**Selecting by minimum direct gap among crystals that contain lanthanum**

Among 13 crystals that contain lanthanum, I wanted to find one with a minimum direct gap of 3.50 eV, allowing 0.10 eV. Rather than calculating all of them, I computed the minimum direct gap with r2SCAN in VASP 6.6.1 for one candidate after another.

For each candidate I already have the formation energy from previous calculations, which the following table lists.

| candidate | structure | formation energy (eV/atom) |
|---|---|---|
| LaScAl2O6 | P-3m1 | -3.417 |
| LaNbS4 | C2/c | -1.625 |
| Cs2LiLaI6 | Fm-3m | -1.864 |
| La2ScTaO7 | Cmmm | -3.480 |
| LaLuAl2O6 | Fm-3m | -3.558 |
| LaTlSe2 | R-3m | -1.675 |
| La2YScO6 | P-3m1 | -3.444 |
| Li2LaAlO4 | C2/m | -2.715 |
| La2BeSb2Se | P-6m2 | -0.879 |
| LaYO3 | Pnma | -3.834 |
| NaLaHf2O6 | P4/mmm | -3.598 |
| KLaTi2O6 | I-42m | -3.356 |
| LaTa2AlS8 | C2 | -1.272 |

My choice is guided by earlier results for crystals that contain lanthanum, in which those with a higher formation energy mostly show a smaller minimum direct gap.

The search starts with La2BeSb2Se. Its minimum direct gap is 0.95 eV. As the value is too low, I went on to Li2LaAlO4, whose formation energy of -2.715 eV/atom is lower. The calculation gives 3.67 eV. Too high. The next choice is therefore LaTlSe2, with a higher formation energy of -1.675 eV/atom. Its result is 2.61 eV. This is too low, so I turned to a crystal with a lower formation energy: Cs2LiLaI6, whose formation energy is -1.864 eV/atom. It gives 3.52 eV. The search is over: this is the crystal that meets the target of 3.50 eV.